A crystal with a chosen effective hole mass among crystals of three elements

Among 12 crystals of three elements, we look for a crystal whose effective hole mass equals 1.889 mₑ within 0.040 mₑ. Each candidate is calculated in turn with r2SCAN in VASP. We collect the band gap of the candidates, taken from earlier calculations, in the following table.

```
candidate              band gap (eV)
Mg5TeSe4 (I-4m2)               2.510
ZrSiO4 (P4/nbm)                3.830
Li6NCl3 (P-3m1)                2.596
AlInS3 (Cm)                    1.974
La2Se2S (P-3m1)                2.165
Sc3GaN4 (Pm)                   1.524
CaAg2S2 (P-3m1)                1.258
SrAsH (R3m)                    0.986
MgHgTe2 (I-42d)                1.228
ThNiSn (half-Heusler)          0.447
Sc2AlN3 (Immm)                 0.876
HfZnN2 (R-3m)                  1.978
```

Earlier results for crystals of three elements show that those with a larger band gap mostly have a larger effective hole mass, and this trend guides the choice among the candidates.

We start with HfZnN2, whose effective hole mass comes out at 0.594 mₑ. The value falls short of the target, and we choose ZrSiO4, whose band gap is larger at 3.830 eV. It gives 1.904 mₑ. This crystal meets the requirement, and no further candidates need checking.